## Tuning the mean nearest-neighbour distance of WS2 (single layer) through the biaxial strain in its plane

Our aim is a mean nearest-neighbour distance of 2.417 Å for WS2 (single layer), within 0.001 Å, by choosing the biaxial strain in its plane. We find the right setting through PBE calculations done with ABINIT 10.8.3. Keep in mind that runs are possible at -1, -0.5, 0, +0.5 and +1 % and at no other settings.

The first run, at 0 %, gives 2.421 Å. We know that stretching a crystal usually moves its atoms apart. With the current value too high, this points to -1 % as the next setting, and the run there gives 2.414 Å.

Fitting a straight line to the last two points, we expect the target at roughly -0.57 %. The closest available choice, -0.5 %, yields 2.418 Å. Since this falls within the tolerance, the search ends after three runs.

All runs described above are summarised in the next table, in the order in which they were made.

| strain (%) | mean nearest-neighbour distance (Å) |
|---|---|
| 0 | 2.421 |
| -1 | 2.414 |
| -0.5 | 2.418 |